## Ag4TeSe (Pc): mean nearest-neighbour distance against pressure

This search varies the pressure for Ag4TeSe (Pc). The target is a mean nearest-neighbour distance of 2.728 Å, give or take 0.001 Å. The calculations use PBEsol in VASP 6.6.1. Calculations can be done for 0, 0.5, 1 and 1.5 GPa and for no other setting.

The search begins with a run at 0 GPa, which gives 2.731 Å. So far the result is too high. Since pressure usually brings the atoms closer together, the next run uses 1 GPa. The result is 2.725 Å. Drawing a straight line through the last two results gives about 0.50 GPa. The nearest setting we can use is 0.5 GPa. There the value is 2.728 Å. The tolerance is met, so the search ends. It took three runs in total.